## GeSnTeSe (Pm): setting the band gap by pressure

For GeSnTeSe (Pm), we search for the pressure that gives a band gap of 0.50 eV, with a tolerance of 0.02 eV. The calculations use HSE06@PBE in GPAW. The crystal structures had been relaxed with rev-vdW-DF2 before these calculations. You can pick from 0, 0.5, 1 and 1.5 GPa, and no other settings are possible for the runs.

The first run, at 1.5 GPa, gives 0.37 eV. The first run, at the outermost setting, gave a value that is too low. With that, the search can only move in one direction. Next comes 0.5 GPa, with a result of 0.53 eV.

Since the target falls between the runs at 0.5 GPa and 1.5 GPa, the next run is at 1 GPa, between the two. The result is 0.45 eV. No available setting hits the target. The settings 0.5 GPa and 1 GPa are neighbours, and 0.50 eV falls between their results without either coming close enough. The best we have is 0.5 GPa, which gives 0.53 eV. Interpolating linearly between them, the target would be reached at about 0.69 GPa.